The in-plane stress of NbAs (I4_1md) and the biaxial strain in the (110) plane that delivers it

The aim here is to find the biaxial strain in the (110) plane at which NbAs (I4_1md) has an in-plane stress of 4.04 GPa, give or take 0.90 GPa, using calculations with HISS in the unnamed code. The calculations can only be run at a fixed set of settings, however: -2, -1, +1 and +2 %.

A first calculation at +2 % comes out at 8.03 GPa.

At this point the value is too high. It is well established that more stretching needs more tensile stress, so +1 % is the sensible next step. It gives 4.26 GPa. That lies within the tolerance, and no further runs are needed.